At which strain along [001] under uniaxial stress does the minimum direct gap of Zr2SiPbO8 (I-4m2) reach 2.143 eV, within 0.010 eV? PBEsol calculations in VASP 6.6.1 are used to find out. No settings other than 0, +0.8, +1.6 and +2.4 % can be run.

The first run, at +1.6 %, gives 2.074 eV. With the value too low and only one point so far, the next calculation is placed at +2.4 %, which yields 2.028 eV. The last step went the wrong way, so the next run is at 0 %, on the other side. It gives 2.171 eV. The last two runs, joined by a straight line, point to about +0.47 %. At +0.8 %, the nearest setting available, the result is 2.122 eV. No available setting reaches the target of 2.143 eV within the tolerance. The target lies between the results at the neighbouring settings 0 % and +0.8 %, but neither is close enough. The closest is +0.8 %, with 2.122 eV. A straight line between the two results reaches 2.143 eV at about +0.46 %.